This entry records the search for a crystal, among 11 point defects in crystals that contain gallium, with a change in volume per atom of 0.725 %, within 0.080 %. The change in volume per atom is calculated with PBE+D3(BJ) in GPAW 26.7.0, one candidate at a time.

The following table lists the distance to the site's neighbours of the candidates, taken from previous calculations.

```
candidate	crystal structure	defect	mean distance to neighbours (Å)
GaTlSeS	P3m1	Sb-doped, cell of 32 atoms	2.610
GaInSe2	R3m	7.14% Sb	2.758
GaIn3S4	P3m1	6.25% Cl	2.715
GaInTeSe	R3m	14.3% Br	2.778
Ga4Te3S	P3m1	8.33% As	2.441
Al2Ga6TeSe7	P3m1	16.7% Si	2.449
Al2Ga5InSe8	P3m1	4.17% Cl	2.563
Ga2SeS	P3m1	Sb-doped, cell of 48 atoms	2.589
GaInSeS	R3m	Cd-doped, cell of 28 atoms	2.612
Ga3InTeSe3	P3m1	Pb-doped, cell of 32 atoms	2.879
Ga2In2SeS3	P3m1	Cl-doped, cell of 32 atoms	2.682
```

For point defects in crystals that contain gallium, previous results show a tendency for the change in volume per atom to be larger where the distance to the site's neighbours is larger. This is used to guide the search. The first candidate is Sb-doped GaTlSeS, whose change in volume per atom comes out as 0.385 %. This lies below the target. With its larger distance to the site's neighbours of 2.682 Å, Cl-doped Ga2In2SeS3 is calculated next and gives 0.187 %. With Cl-doped Ga2In2SeS3, the value departs from the target rather than approaching it, so the distance to the site's neighbours cannot be the sole guide. The search is continued. With the value too low, GaInSe2 with 7.14% Sb is chosen next for its larger distance to the site's neighbours of 2.758 Å. The calculation returns 0.736 %. This lies within the tolerance around the target of 0.725 %, so this crystal is the one sought. The search required three runs.